Calculations with PBE+D4 in CP2K 2026.2 were used to find the strain along [001] under uniaxial stress at which C (diamond) attains a volume per atom of 5.724 Å³, within 0.005 Å³. No settings other than -0.8, 0, +0.8 and +1.6 % can be used in the calculations.

At +0.8 %, the first calculation yielded 5.689 Å³. The result up to this point was too low. This, together with the fact that stretching a crystal usually gives it more volume, led to +1.6 % being calculated next, and 5.726 Å³ was obtained. This lies within the tolerance, and the search was ended after two runs.